We seek the biaxial strain in the (0001) plane at which AlCuC2O6 (R-3) attains a density of 3.87 g/cm³, within 0.01 g/cm³, using WC calculations in SIESTA 5.4.2. Calculations are, however, available only at -1.5, -0.75, 0, +0.75 and +1.5 %, so the answer must be drawn from these settings alone.

The calculation at 0 % returns 3.89 g/cm³. +1.5 % is the setting taken next. The reasoning is straightforward: the value is at present too high, and stretching a crystal usually lowers its density. At +1.5 % the calculation gives 3.84 g/cm³. Taking the last two results to lie on a straight line gives an estimate of about +0.60 %, and the run is made at the nearest available setting, +0.75 %. It gives 3.87 g/cm³. As this is within the tolerance of the target, the search is complete, having required three runs in all.